We look for the biaxial strain in the (001) plane at which LiBeP (P4/nmm) has a maximum zone-centre phonon frequency without LO shift of 607.29 cm⁻¹, within 0.90 cm⁻¹. All runs use PBE in Quantum ESPRESSO. At present, runs can be done only at 0, +0.5, +1 and +1.5 %.

The first run, at 0 %, gives 618.23 cm⁻¹. Since the first run, at an extreme setting, came out too high, settings on only one side are left. Next: +0.5 %, giving 613.75 cm⁻¹. A linear estimate from the last two runs puts the target near +1.22 %. We run at +1 %, the closest available setting, and get 609.23 cm⁻¹. Still short of the target after a step in the right direction. The next run, at +1.5 %, gives 604.71 cm⁻¹. Outcome: no suitable setting. The results for the neighbours +1 % and +1.5 % enclose 607.29 cm⁻¹, both outside the tolerance. +1 % is closest, giving 609.23 cm⁻¹. The line through both results meets the target at roughly +1.21 %.